Choice of the biaxial strain in the (110) plane for a wanted mean nearest-neighbour distance in AgGaS2 (I-42d)

For AgGaS2 (I-42d), a mean nearest-neighbour distance of 2.315 Å is wanted, within 0.002 Å. The biaxial strain in the (110) plane that gives it is found from PBEsol calculations in the unnamed code. Calculations can be carried out at -3, -1.5, 0, +1.5 and +3 %, and at no other settings.

The search is started at 0 %. The result is 2.342 Å.

-3 % is chosen next. The reason is that the current value is too high and stretching a crystal usually moves its atoms apart. The run at -3 % gives 2.315 Å.

With this, the tolerance is met after two runs. No further runs are made.